### Finding the share of O replaced by H that gives BaTiO3 (Amm2) a chosen lattice parameter a

We look for the share of O replaced by H that brings the lattice parameter a of BaTiO3 (Amm2) to 4.023 Å, allowing a tolerance of 0.006 Å. The calculations use PBEsol in VASP. Since calculations could be done at 0, 5.56, 8.33 and 16.67 % only, the question must be answered among these values.

We begin at 16.67 % and obtain 4.078 Å. The first run used a setting at the end of the available range, and its result was too high. Only settings on one side therefore remain, and the next to try is 5.56 %, which gives 4.007 Å. From a straight line through the two latest points, the target should lie at roughly 8.1 %. A run at 8.33 %, the nearest setting to this, yields 4.022 Å. That settles it: 8.33 % gives 4.022 Å, close enough to 4.023 Å.